## Identifying a crystal with the required elastic constant C44 from among crystals that contain manganese

Which of 9 crystals that contain manganese has an elastic constant C44 of 23.2 GPa, within 2.0 GPa? Candidates are calculated one by one, using PBEsol in the unnamed plane-wave code.

Values of formation energy from earlier calculations are available for all candidates and are given here.

| candidate | structure | formation energy (eV/atom) |
|---|---|---|
| La2MnZnO6 | R-3 | -2.6609 |
| MnNiF6 | R-3 | -2.0910 |
| Mn3As | Pm-3n | -0.0171 |
| HfMnN2 | P3m1 | -1.0226 |
| MnZn3 | Cu3Au type | -0.0121 |
| BaSrMn2F12 | R-3m | -3.0247 |
| La2MnNiO6 | R-3 | -2.5365 |
| Mn3ZnGe2 | P6/mmm | 0.0320 |
| Mn2AlAgO4 | I-42m | -1.5238 |

For crystals that contain manganese, previous results indicate that the elastic constant C44 is mostly higher where the formation energy is higher. The choice of the next candidate follows this trend.

1. Starting with Mn3As, the elastic constant C44 comes out at 65.9 GPa.
2. Being too high, this points towards a lower formation energy. The candidate MnNiF6, with a formation energy of -2.0910 eV/atom, gives 58.3 GPa.
3. The value exceeds the target. We therefore moved to BaSrMn2F12, whose formation energy is lower at -3.0247 eV/atom, and obtained 23.4 GPa.

That matches the target of 23.2 GPa, so this is the crystal being looked for.